Looking through cadmium vacancies for a given defect formation energy

The task here is to find, among 11 cadmium vacancies, a crystal whose defect formation energy is 2.753 eV within 0.100 eV. Each candidate is calculated in turn with MACE-MPA-0 in MACE.

As a starting point, earlier calculations supply the outward shift of the neighbours of each candidate, summarised below.

| candidate | crystal structure | defect | mean outward shift of neighbours (Å) |
|---|---|---|---|
| ZnCd3S4 | P-43m | Cd vacancy, cell of 31 atoms | −0.15 |
| ZnCd5Se5S | P3m1 | Cd vacancy (site 3 of 5), cell of 35 atoms | −0.22 |
| ZnCd5Se2S4 | Cm | Cd vacancy (site 4 of 5), cell of 23 atoms | −0.18 |
| Li2CdGeO4 | C222_1 | Cd vacancy, cell of 31 atoms | 0.13 |
| Cd5Te4S | R3m | Cd vacancy (site 4 of 5), cell of 29 atoms | −0.24 |
| Mg2ZnCdTe4 | P3m1 | Cd vacancy, cell of 31 atoms | −0.24 |
| CdSiN2 | R3m | Cd vacancy, cell of 27 atoms | −0.25 |
| MgCdSn2O6 | R3 | Cd vacancy, cell of 39 atoms | 0.06 |
| CsCdCl3 | cubic perovskite | Cd vacancy, cell of 39 atoms | 0.20 |
| CdTe | zinc blende | Cd vacancy, cell of 31 atoms | −0.18 |
| Cd6TeSe2S3 | P3m1 | Cd vacancy (site 1 of 6), cell of 35 atoms | −0.04 |

For cadmium vacancies, earlier results indicate that the defect formation energy is mostly higher where the outward shift of the neighbours is larger. The choice of candidates follows this trend.

For the Cd vacancy in Cd5Te4S, the first candidate, the calculation yields 1.772 eV.

Too low. Following the rule of thumb, we move to a larger outward shift of the neighbours and calculate the Cd vacancy in ZnCd3S4 (−0.15 Å), which gives 2.527 eV.

We are below the target, so a crystal with a larger outward shift of the neighbours comes next. For the Cd vacancy in Cd6TeSe2S3, with −0.04 Å, the value is 2.742 eV.

With this value inside the tolerance, the search is complete after three runs, and this crystal is the one sought.